At which biaxial strain in the (001) plane does the density of ZnS (zinc blende) reach 4.134 g/cm³, within 0.006 g/cm³? This is answered with PBEsol calculations in VASP. Calculations can be carried out only at the following settings: -1.2, 0, +1.2 and +2.4 %.

The first run, at 0 %, gives 4.206 g/cm³. At this stage the value is too high. Given that stretching a crystal usually lowers its density, +2.4 % is the setting to try next, and it gives 4.134 g/cm³. The search is complete, since this value is within the tolerance.